A mean nearest-neighbour distance of 2.115 Å, within 0.002 Å, was sought for TaWC (C2/m) by varying the biaxial strain in the (001) plane. All runs were performed with MACE-MPA-0 in MACE 0.3.16. No settings other than -3.6, -2.4, -1.2 and 0 % can be used in the calculations.

A first run was made at 0 % and gave 2.143 Å.

The result up to this point was too high. This, together with the fact that stretching a crystal usually moves its atoms apart, led to −2.4 % being calculated next, and 2.114 Å was obtained.

The value agrees with the target of 2.115 Å within the tolerance, and the search was therefore stopped after two runs.

By interpolation between the runs, a value of exactly 2.115 Å would be reached at about −2.32 %.